Determination of the pressure that gives SiC (R3m) the required lattice parameter a

At which pressure does SiC (R3m) attain a lattice parameter a of 3.0559 Å, within a tolerance of 0.0040 Å? Calculations with vdW-DF-cx in SIESTA are used to answer this. Runs can be carried out at 0, 5, 10 and 20 GPa only.

Starting at 0 GPa, the value obtained is 3.1024 Å. The present value is too high. As pressure usually shortens the lattice parameters, the appropriate next setting is 5 GPa. The calculation at this setting gives 3.0789 Å. On a linear estimate from the last two runs, the target lies near 9.9 GPa. The closest setting available is 10 GPa, and the result there is 3.0568 Å. This is sufficiently close to 3.0559 Å, and the search concludes at this point.